The task is to find the biaxial strain in the (001) plane that brings the band gap of SrSe (rock salt) to 2.09 eV, within 0.01 eV. Each run is a PBE calculation in FLEUR. Structure relaxation was done separately, with PBEsol. Only the settings -3.6, -2.4, -1.2 and 0 % are open to us.

The first run, at 0 %, gives 2.15 eV.
The search starts at the edge of the range of settings. That first value is already too high. So every remaining candidate lies on one side. Next comes −2.4 %. The result is 2.03 eV.
A linear estimate from the last two runs points to about −1.2 %. The closest setting we can use is −1.2 %. The result there is 2.09 eV.
That result is close enough to the target of 2.09 eV. The search stops here.